Which strain along [100] under uniaxial stress brings the uniaxial stress of SiO2 (rutile) to 7.70 GPa, within 0.80 GPa? Calculations with BKS, done in LAMMPS 22 Jul 2025, settle this. The choice of setting is limited to -1.6, -0.8, +0.8 and +1.6 %.

The search starts at +0.8 %. The result is 4.10 GPa. The value so far is too low. Since more stretching needs more tensile stress, the next setting is +1.6 %. It gives 8.13 GPa. The target 7.70 GPa is met within the tolerance. The search ends here.